### Screening crystals that contain boron for a target volume per atom

Target: a volume per atom of 13.242 Å³, within 0.500 Å³. Candidates: 9 crystals that contain boron. Method: LDA in GPAW 26.7.0, one candidate per run.

Below, each candidate appears with its known mean atomic mass.

| candidate | mean atomic mass (u) |
|---|---|
| CaGeBH (P3m1) | 31.13 |
| Al2In4B2Sb3As5 (P1) | 79.67 |
| GaBSb2 (P3m1) | 81.01 |
| ScB2C2 (P4/mbm) | 18.12 |
| BN (R3m) | 12.41 |
| Al2GaBAs4 (P-42m) | 54.27 |
| BAs (zinc blende) | 42.87 |
| Al5BN6 (P3m1) | 19.15 |
| B2AsP (Cm) | 31.88 |

In earlier results for crystals that contain boron, a larger volume per atom mostly comes with a higher mean atomic mass. Candidates are chosen with this in mind.

The first candidate is Al5BN6. Its volume per atom comes out at 9.577 Å³.

Since the value is too low, we try B2AsP. Its mean atomic mass of 31.88 u is higher. The result is 12.281 Å³.

Since this is too low, a crystal with a higher mean atomic mass is taken next: BAs, with a mean atomic mass of 42.87 u, which gives 13.305 Å³.

It meets the target within the tolerance. The search ends after three runs.